To find the biaxial strain in the (110) plane at which AlSb (zinc blende) has a minimum direct gap of 0.72 eV within 0.03 eV, runs at several settings are calculated with PBE in FLEUR. Calculations are available only at -1.5, 0, +1.5 and +3 %.

A first run at 0 % yields 1.28 eV. That is too high. To find out which way the value moves, a second run is made at +1.5 %, and it gives 1.00 eV. A linear estimate from the two latest runs gives about +3.0 %. Running at +3 %, the closest available setting, yields 0.71 eV. The target is reached within the tolerance, and the search finishes here.